The question here is which of 11 crystals of four elements has an effective electron mass of 0.534 mₑ, within 0.020 mₑ. We calculate the effective electron mass one candidate at a time, with PBE in the unnamed plane-wave code. The table below lists the band gap of each candidate, taken from earlier calculations.

```
candidate    structure  band gap (eV)
Al3GaB2N6           Cm            3.9
Sr3CaNb2O9       P-3m1            3.0
Lu2TaPO8            Cm            2.9
SiGe2SnO8         P2/m            1.4
NbAu3Se3S          R3m            0.4
BaSrHf2O6         Cmmm            3.6
LaGa2BiO6        P-3m1            2.3
Rb4BrClF2         P4/m            3.7
Cs9K3In2As6         Pm            0.4
Be3HgTe2S2         R3m            0.8
CrAlCdS4          Imma            1.1
```

Earlier results for crystals of four elements show that those with a larger band gap mostly have a larger effective electron mass. This guides which candidate to try next. We start with Cs9K3In2As6, which gives 0.174 mₑ. That is too low, so we move to a crystal with a larger band gap: LaGa2BiO6, at 2.3 eV. It gives 0.539 mₑ. Since the value is within the tolerance, this is the crystal the search was meant to find.